### Searching among crystals of space group P-6 for a target formation energy

The question is which of 10 crystals of space group P-6 reaches a formation energy of -2.131 eV/atom, to within 0.080 eV/atom. Each candidate is calculated in turn using PBE+U in VASP.

Earlier calculations provide the volume per atom of each candidate, as listed below.

| candidate | volume per atom (Å³) |
|---|---|
| Eu2Os12As7 | 16.4 |
| Gd2Ni12P7 | 12.5 |
| Gd2Fe12Si7 | 13.0 |
| LiMnBO3 | 10.4 |
| GdErMn12P7 | 12.8 |
| Ba2Mn5Ge3O18 | 15.0 |
| EuTmCo12As7 | 13.6 |
| SrCa2Fe6O12 | 11.3 |
| Eu2Ni9Cu3P7 | 13.2 |
| BaCrInO4 | 13.5 |

For crystals of space group P-6, earlier results show that a larger volume per atom mostly goes with a higher formation energy, and the choice of candidates followed this trend. Starting with Eu2Os12As7, the calculated formation energy is 0.131 eV/atom. Too high, so a crystal with a smaller volume per atom is tried: Gd2Ni12P7, at 12.5 Å³, which gives -0.763 eV/atom. The value lies above the target. The next candidate, LiMnBO3, has a smaller volume per atom of 10.4 Å³ and gives -2.520 eV/atom. A straight line through the last two results suggests a volume per atom near 10.9 Å³. Of those remaining, SrCa2Fe6O12 (11.3 Å³) is closest, and it gives -2.163 eV/atom. This crystal is therefore the one the search was looking for.